This section searches 16 crystals of four elements for one whose maximum zone-centre phonon frequency without LO shift equals 240.3 cm⁻¹, allowing a deviation of 20.0 cm⁻¹. Each candidate is calculated separately in UPET with PET-OMat-S.

The following table lists the known mean atomic mass of each candidate.

| candidate | structure | mean atomic mass (u) |
|---|---|---|
| Al2In3AsP4 | R3m | 60 |
| TaWMoC2 | R3m | 97 |
| Co3PtSi3Ge | Pm | 66 |
| Y6ScAlN8 | C2/m | 45 |
| ZnPb2Te2S | P3m1 | 128 |
| Al5SbAs3P | R3m | 51 |
| Fe2CoNiB4 | Pm | 34 |
| Al5Sb2As2P | R3m | 56 |
| MnFeCo3Pt3 | Pmmm | 109 |
| Cd3CoAgPd3 | P4mm | 103 |
| MnHgPI | P3m1 | 103 |
| Ti2TaVSi4 | Pmm2 | 55 |
| YInB2N4 | Cm | 35 |
| Ni2Ru2SiGe | P3m1 | 70 |
| GaCuSeS | Cc | 61 |
| Hf2CoNi3Si4 | Cm | 70 |

For crystals of four elements, previous results suggest that the mean atomic mass and the maximum zone-centre phonon frequency without LO shift tend to move in opposite directions: those with a higher mean atomic mass mostly have a lower maximum zone-centre phonon frequency without LO shift. This serves as a guide in the present search. Starting with Co3PtSi3Ge, the calculated maximum zone-centre phonon frequency without LO shift is 422.4 cm⁻¹. The result is above the target, which points to a crystal with a higher mean atomic mass. For TaWMoC2, with a mean atomic mass of 97 u, the value obtained is 637.1 cm⁻¹. With TaWMoC2, the result diverged from the target in spite of the rule of thumb, which suggests that more than the mean atomic mass is involved. Since the result exceeds the target, the next candidate is chosen with a higher mean atomic mass. This is ZnPb2Te2S, with a mean atomic mass of 128 u, and its calculation yields 216.7 cm⁻¹. The result is below the target, which points to a crystal with a lower mean atomic mass. For MnFeCo3Pt3, with a mean atomic mass of 109 u, the value obtained is 249.2 cm⁻¹. The deviation from the target lies within the tolerance. This crystal is accordingly the one sought, found after four runs.